# Identification of a crystal with the required formation energy among crystals of three elements

The search covers 9 crystals of three elements, with a target formation energy of -2.448 eV/atom and a tolerance of 0.080 eV/atom. Calculations are made with PBE+U in VASP, one candidate at a time.

The candidates are listed with their known mean atomic mass.

```
candidate   structure  mean atomic mass (u)
Co2SiO4        P2_1/c                    30
NiAs2O4      P4_2/mbc                    39
EuCuP2           Pnma                    69
LiV2O4           Imma                    25
Ca5Mn4O9           Cm                    31
Eu3Ag3Sb4       I-43d                   127
CoSnO3            R-3                    45
Gd2Mn12As7        P-6                    71
Nd2Eu3Sb3    P6_3/mcm                   139
```

Earlier results for crystals of three elements show that those with a higher mean atomic mass mostly have a higher formation energy. This is used to guide the choice of candidates.

1. The first candidate is NiAs2O4, with a formation energy of -1.551 eV/atom.
2. Since the value is too high, Co2SiO4 is calculated next for its lower mean atomic mass of 30 u. The result is -2.146 eV/atom.
3. A straight line through the last two results puts the target at a mean atomic mass of about 25 u. LiV2O4 comes nearest among those left (25 u) and gives -2.496 eV/atom.

This matches -2.448 eV/atom within the tolerance, so the search is concluded with this crystal.